We searched for the share of Tl replaced by Cd that gave InTl (R-3m) a lattice parameter a of 3.3707 Å, within 0.0020 Å. The calculations used PET-OMAD-S in UPET. We could run the calculations at 0, 6.25, 12.5 and 25 % and at no other settings.

First we tried 6.25 %. That gave 3.3616 Å. The result fell short. We needed a second point, so we ran at 25 %. The value was 3.3318 Å. We drew a straight line through the last two results. It hit the target near 0.5 %. We ran the closest setting, 0 %, and got 3.3714 Å. That fell within the tolerance. No further run was needed.